**Selection of a crystal by elastic constant C11 from crystals that contain tantalum**

An elastic constant C11 of 98.08 GPa, to within 10.00 GPa, is the aim of a search among 12 crystals that contain tantalum. Candidates are calculated one at a time with PET-OMat-S in UPET 0.3.1.

The table below lists the volume per atom of the candidates as known from earlier calculations.

| candidate | structure | volume per atom (Å³) |
|---|---|---|
| TaNb | CsCl type | 18.3 |
| Ta3NbAl8 | P3m1 | 15.8 |
| YTaP2Cl2 | R-3m | 21.9 |
| HfTa3C4 | P4/mmm | 11.5 |
| TaW2Si3Ge3 | I4mm | 14.9 |
| TiTaW2 | P4mm | 16.7 |
| TaNb3C4 | R-3m | 11.4 |
| Ta4CN2 | I-4m2 | 12.1 |
| TaSi6C7 | R3m | 11.0 |
| HfTaWC3 | I4mm | 11.3 |
| Ta2PdO6 | P4_2/mnm | 12.4 |
| TaNb4P5 | P-6m2 | 16.2 |

The choice is guided by earlier results for crystals that contain tantalum, in which those with a larger volume per atom mostly have a lower elastic constant C11. As the first candidate, TaNb4P5 is calculated, and its elastic constant C11 comes out as 270.15 GPa. The result exceeds the target, and a candidate with a larger volume per atom is therefore chosen, namely YTaP2Cl2 (21.9 Å³). It yields 93.31 GPa. The target is met by this crystal, so no further candidates are examined.